The aim is to find which of 10 crystals with the hcp structure has a shear modulus of 27.9 GPa to within 5.0 GPa. Candidates are taken one at a time and calculated with PET-OMat-S in UPET. For each candidate, the volume per atom from earlier calculations is listed here.

| candidate | volume per atom (Å³) |
|---|---|
| Li | 20.1 |
| Fe | 10.2 |
| Ni | 10.8 |
| Al | 16.5 |
| Tl | 31.5 |
| Zr | 23.4 |
| Be | 7.8 |
| Re | 15.0 |
| Pd | 15.4 |
| Pt | 15.7 |

In crystals with the hcp structure, as earlier results show, the shear modulus mostly decreases as the volume per atom becomes larger. This served as our guide in the search.

1. The first candidate is Li, and its shear modulus comes out as 4.3 GPa.
2. The result is below the target. We therefore pick Pt, whose volume per atom is smaller at 15.7 Å³, and obtain 29.2 GPa.

This is within the tolerance of the target value, so this crystal is the one we wanted and no further candidates need to be checked.